At which share of Si replaced by Ge does the lattice parameter b of Si3SnO8 (P2/m) come to 2.8827 Å, within 0.0080 Å? This was determined from PBE calculations performed in the unnamed code. Runs are available at 0, 33.3, 66.7 and 100 % and at no other settings.

The first calculation, at 100 %, gave 2.9965 Å. An extreme setting was used for the first run, and its value exceeded the target. The remaining candidates therefore all lay to one side of it. Moving to 33.3 % gave 2.8874 Å. The result is within the tolerance, and no further runs were needed. In total the search took two runs.